This section seeks, among 11 crystals that contain iron, a crystal whose bulk modulus equals 166 GPa to within 1 GPa, with each candidate calculated in turn using MEAM as implemented in LAMMPS 22 Jul 2025.

The volume per atom of each candidate, known from earlier calculations, is listed in the following table.

\begin{tabular}{lr}
\hline
candidate & volume per atom (Å³) \\
\hline
MnFe2Co (Imm2) & 11.710 \\
Fe2CoNi (P2/m) & 11.431 \\
MnFe2Co9 (P4/mmm) & 11.275 \\
MnFe2Ni3 (P4/mmm) & 11.564 \\
MnFe7 (P2/m) & 11.794 \\
Fe4CoNi (Amm2) & 11.629 \\
MnFeCo2 (Cmm2) & 11.455 \\
FeCo2Ni (Pmm2) & 11.251 \\
CrFeNi2 (Pmmm) & 11.440 \\
MnFe2CoNi8 (P4/mmm) & 11.241 \\
Fe2Co4Ni (C2/m) & 11.329 \\
\hline
\end{tabular}

The choice of candidates is guided by earlier results for crystals that contain iron, in which the bulk modulus is mostly lower where the volume per atom is larger. The search begins with MnFe2CoNi8, whose bulk modulus comes out as 183 GPa. With the value too high, the next choice is MnFeCo2, which has a larger volume per atom of 11.455 Å³ and gives 186 GPa. The result for MnFeCo2 moved away from the target, contrary to the rule of thumb, which shows that the volume per atom is not all that counts. The search nevertheless continues. Because the value exceeds the target, MnFe7 is tried next, since its volume per atom of 11.794 Å³ is larger. It returns 166 GPa. This crystal is therefore the one that was sought, and the search ends here.